### Which of the crystals of space group Pmmm has the wanted minimum direct gap: work so far

We are looking for a crystal among 16 crystals of space group Pmmm whose minimum direct gap is 6.05 eV, to within 0.10 eV. Each candidate is calculated with HSE06@PBE in GPAW, one after the other. We did not relax the structures with the same method. They had been relaxed with r2SCAN before these calculations. The following table lists the mean atomic mass of each candidate, known before the search.

| candidate | mean atomic mass (u) |
|---|---|
| CsSnI2Br | 117.06 |
| BaZrHfPbO6 | 71.02 |
| SiGeSn2O8 | 38.84 |
| GeSn3O8 | 46.40 |
| Cs3NaH4 | 53.22 |
| Zr3GeO8 | 39.52 |
| CsPbI2Br | 134.76 |
| SnSiO4 | 35.13 |
| W3MoO12 | 52.47 |
| Ca3GeSe4 | 63.59 |
| Ca3SnSe4 | 69.35 |
| HfSiSn2O8 | 47.67 |
| Si3GeO8 | 23.74 |
| Ca3PbSe4 | 80.41 |
| Hf3GeO8 | 61.34 |
| SrCaHfSnO6 | 52.09 |

Among crystals of space group Pmmm, a higher mean atomic mass has mostly gone together with a smaller minimum direct gap in earlier results. That trend helps decide which candidate to try next.

1. For the first candidate, CsPbI2Br, the result is 2.92 eV.
2. That is too low, so the next candidate should have a lower mean atomic mass. We chose Hf3GeO8, whose mean atomic mass is 61.34 u, and it gives 3.37 eV.
3. Since the value is too low, we picked Si3GeO8, which has a lower mean atomic mass of 23.74 u. The result is 6.12 eV.

With this value inside the tolerance, the search is complete and this crystal is the answer.